Calculations with PBEsol in VASP 6.6.1 were made, one candidate at a time, to find which of 13 crystals that contain boron had a minimum direct gap of 0.906 eV within 0.200 eV. Values of the mean nearest-neighbour distance from earlier calculations are given below for all candidates.

| candidate | mean nearest-neighbour distance (Å) |
|---|---|
| Al5BAs6 (Pmm2) | 2.33 |
| SrAl2B2O7 (R32) | 1.55 |
| B4P3N (P-43m) | 1.78 |
| YScB4N6 (Cm) | 1.67 |
| BPO4 (P3_121) | 1.48 |
| FeB2 (Pnma) | 1.83 |
| NaBH4 (Cmcm) | 1.40 |
| AlB2PN2 (I-4m2) | 1.77 |
| AlGaB4N6 (Pm) | 1.59 |
| Na3Ta2NbB2O12 (Amm2) | 1.82 |
| GaInBP3 (P3m1) | 2.20 |
| SnPbB2O6 (R-3) | 1.57 |
| B3SbP2 (Imm2) | 1.99 |

Previous results for crystals that contain boron indicated that the minimum direct gap mostly fell as the mean nearest-neighbour distance rose, those with a larger mean nearest-neighbour distance having a smaller minimum direct gap. The search followed this.

First, FeB2 was calculated: 0.629 eV.

Since the value fell short of the target, B4P3N, with its smaller mean nearest-neighbour distance of 1.78 Å, was taken next, giving 0.439 eV.

Against the rule of thumb, B4P3N took the result further from the target. The mean nearest-neighbour distance was clearly not the only factor, and the search continued. Since the value fell short of the target, YScB4N6, with its smaller mean nearest-neighbour distance of 1.67 Å, was taken next, giving 2.091 eV.

By a straight line through the last two points, the target lay at a mean nearest-neighbour distance of about 1.75 Å. Among the remaining candidates AlB2PN2 was nearest (1.77 Å) and gave 1.100 eV.

That result was within the tolerance, and the search among the crystals ended with this one.